This entry documents a search for the pressure at which ScPb2SbO6 (P4/mmm) attains a change in volume per atom of −4.84 % (tolerance 0.20 %), using PBE in the unnamed code. The search is restricted to the computed settings, namely 2, 4, 6 and 8 GPa.

Starting at 2 GPa, the value obtained is −1.37 %. The search began at the end of the range of settings. That result exceeded the target, which leaves settings in only one direction. Accordingly, 6 GPa followed, with a result of −3.82 %.

From the last two points, a linear estimate puts the target at roughly 7.7 GPa. The nearest setting is 8 GPa, where the result is −4.93 %. This value lies within the tolerance of the target, and the search stops after three runs.